**Search among films with (11-20) faces for a given surface energy**

Candidates are drawn from 10 films with (11-20) faces, and for each in turn the surface energy is calculated with PET-OMAD-S in UPET 0.3.1. The aim is a value of 1.1 J/m², within 0.1 J/m².

For each candidate, the mean nearest-neighbour distance has already been calculated. The values are as follows.

| candidate | crystal structure | film | mean nearest-neighbour distance (Å) |
|---|---|---|---|
| Si2GeSnC2(11-20) | P3m1 | 5.2 Å | 1.960 |
| ZrTiN2(11-20) | R-3m | 4.7 Å | 2.102 |
| S(11-20) | Pm-3m | 12.5 Å | 2.453 |
| Nb3VC2(11-20) | P3m1 | 4.6 Å | 2.046 |
| Ga2InSbP2(11-20) | P3m1 | 6.1 Å | 2.440 |
| WN(11-20) | WC type | 7.1 Å | 2.115 |
| Al2SbAs(11-20) | P3m1 | 6.3 Å | 2.490 |
| NiAs(11-20) | NiAs type | 5.4 Å | 2.331 |
| GaAlN2(11-20) | R-3m | 7.3 Å | 1.987 |
| GeSnTeS(11-20) | R3m | 6.2 Å | 2.584 |

Within films with (11-20) faces, earlier work shows that a lower surface energy is mostly found together with a larger mean nearest-neighbour distance, and candidates are chosen accordingly. The first calculation, for GaAlN2(11-20), yields 2.6 J/m². With the result above the target, Ga2InSbP2(11-20) follows, having a mean nearest-neighbour distance of 2.440 Å, which is larger. Its result is 0.5 J/m². Linear estimation from the last two results points to a mean nearest-neighbour distance near 2.311 Å. NiAs(11-20), whose mean nearest-neighbour distance is 2.331 Å, is the closest left, and it gives 1.2 J/m². With the target of 1.1 J/m² met within the tolerance, the search ends here, after three runs, with this crystal.